At which biaxial strain in the (001) plane does the in-plane stress of BaAu2PbO4 (C2/m) reach 0.3 GPa, within 0.1 GPa? We answer this with calculations using MACE-MPA-0 in MACE 0.3.16. The available settings are -1.5, -0.75, +0.75 and +1.5 %, and runs can only be done at these values.

Our first run is at +1.5 %. It gives 0.7 GPa. So far the value is too high. Here some physics helps: more stretching needs more tensile stress. Following that, we try −0.75 % and get −0.5 GPa.

Following a straight line through the last two runs, the target should be at about +0.75 %. So we try +0.75 %, the nearest available setting, and get 0.3 GPa. This result is within the tolerance, and we are done after three runs.